We have 11 crystals that contain oxygen and want one with a band gap of 3.7 eV, allowing 0.2 eV. Calculations with vdW-DF-cx+U in VASP 6.6.1 are made for one candidate at a time.

Earlier calculations have already provided the mean nearest-neighbour distance for all candidates. They are collected in the following table.

| candidate | mean nearest-neighbour distance (Å) |
|---|---|
| HfO2 (fluorite) | 2.1795 |
| ZrWMoO8 (P3m1) | 1.7966 |
| CeO2 (fluorite) | 2.3625 |
| ZrMo2O8 (P-3m1) | 1.7840 |
| ZrW2O8 (P-3m1) | 1.8094 |
| MgZnO2 (Cmmm) | 1.9354 |
| VO2 (fluorite) | 2.0553 |
| CaCO3 (R-3c) | 1.5099 |
| MgCO3 (R-3c) | 1.4580 |
| ZnCdO2 (R3m) | 1.9718 |
| ZrO2 (fluorite) | 2.1994 |

To choose the next candidate, we use a trend seen in earlier results for crystals that contain oxygen: where the mean nearest-neighbour distance is larger, the band gap is mostly smaller.

First we calculate CeO2 and find 2.3 eV. The value lies below the target. Moving to a smaller mean nearest-neighbour distance, we calculate HfO2, whose mean nearest-neighbour distance is 2.1795 Å, and get 3.8 eV. This is the crystal we were looking for, and the search ends here after two runs.